# Searching crystals that contain indium for a chosen band gap

Which of 10 crystals that contain indium has a band gap of 0.936 eV, within 0.050 eV? The band gap is calculated for one candidate at a time with WC in Elk 10.4.9. The structures used here are not relaxed with the same method. They were relaxed earlier with PBEsol.

The following table shows each candidate with its known mean atomic mass.

\begin{tabular}{lr}
\hline
candidate & mean atomic mass (u) \\
\hline
In3NiPd (P3m1) & 101.9 \\
La3InN (Pm-3m) & 109.1 \\
Ga2InSb3 (I-4m2) & 103.3 \\
InAlN2 (P3m1) & 42.5 \\
Li2InPd (F-43m) & 58.8 \\
ScAlInN3 (P3m1) & 38.1 \\
InBN2 (P-4m2) & 38.4 \\
ScAlInN3 (I4mm) & 38.1 \\
In2Pt (antifluorite) & 141.6 \\
Sc2AlInN4 (Pmm2) & 36.0 \\
\hline
\end{tabular}

Among crystals that contain indium, a higher mean atomic mass mostly goes with a smaller band gap, as earlier results show. We use this to choose among the candidates.

We start with Sc2AlInN4, which gives 1.217 eV. Too high. Following the rule of thumb, we pick Li2InPd, with a higher mean atomic mass of 58.8 u. The result is 0.000 eV. Linear estimate from the last two results: mean atomic mass about 41.3 u. The nearest remaining candidate, InAlN2 at 42.5 u, gives 0.922 eV. The result lies within the tolerance around the target, which makes this crystal the answer to the search.